**Finding a crystal with a given minimum direct gap among sheets that contain selenium**

The target is a minimum direct gap of 0.933 eV, within 0.050 eV. The candidates are 15 sheets that contain selenium. Each is calculated in turn with rev-vdW-DF2 in CP2K.

The table gives the mean nearest-neighbour distance for each candidate. These values come from earlier calculations.

```
candidate,form,mean nearest-neighbour distance (Å)
PbBi2Se4,2 layers,2.99
InSe,"parallel, Se over In",2.69
GeSe,3 layers,2.58
GeBi2Te3Se,single layer,3.01
GaInTeSe,single layer,2.66
WSeS,3 layers,2.46
MoSe2,2 layers,2.55
W2MoSe3S3,2 layers,2.46
Sn2SeS3,2 layers,2.64
HfSeS,single layer,2.59
ZrSeS,2 layers,2.61
GaSe,single layer,2.47
Ge2SeS,single layer,2.50
NbReSe4,single layer,2.54
InGeSbSe4,single layer,2.74
```

We limit the rule to sheets that contain selenium. For these, earlier results show that a larger mean nearest-neighbour distance mostly means a smaller minimum direct gap. The next candidate is chosen accordingly. We start with MoSe2. The result is 1.428 eV. Too high. The next candidate needs a larger mean nearest-neighbour distance. We take InGeSbSe4, at 2.74 Å. The result is 0.662 eV. The linear estimate from the last two results is a mean nearest-neighbour distance of about 2.67 Å. The closest remaining candidate is GaInTeSe, with 2.66 Å. Its result is 0.404 eV. GaInTeSe did not behave as expected. Its value moved away from the target. The mean nearest-neighbour distance alone does not decide the result. We continue. Since the result falls short of the target, the next candidate is chosen with a smaller mean nearest-neighbour distance. This is GeSe, with a mean nearest-neighbour distance of 2.58 Å, and its calculation yields 0.961 eV. This crystal fits. The search is complete after four runs.